We sought the uniaxial strain along x at which Te (P3_121) had a pressure of 0.9 GPa, within 0.1 GPa, and answered the question with r2SCAN in the unnamed code. Only the settings -5.39, -4.81, -0.35, +1.08 and +4.48 % were open to calculation.

A first run was made at +1.08 %. It gave -0.1 GPa.
The current result was too low. As stretching a crystal lowers the pressure in it, the setting was moved to -4.81 %, where the value came out at 0.9 GPa.
It fell within the tolerance, so the search stopped at this point.